At which share of Se replaced by Te does the volume per atom of HgSe (zinc blende) reach 35.33 Å³, within 0.30 Å³? We answer this with calculations using PBE in VASP. Runs are available at 0, 25, 50, 75 and 100 % and at no other settings.

To begin, we try 25 %. The result is 32.30 Å³.

That is too low. With one run we cannot yet tell which way to go, so we try 75 % next and get 35.32 Å³. With 35.32 Å³ at 75 %, the target is met, and the search is done after two runs.